We determine, through calculations with PBE in VASP, the pressure at which the volume per atom of VN (P4/nmm) equals 8.70 Å³ within 0.01 Å³. Only the settings 0, 2, 4 and 8 GPa were available for the calculations, and any answer must be drawn from them.

The search opens with a run at 0 GPa, which gives 8.76 Å³.
The value so far was too high. Because pressure lowers the volume per atom, the next run used 2 GPa, which gave 8.70 Å³.
This meets the target of 8.70 Å³ within the tolerance, and the search stops.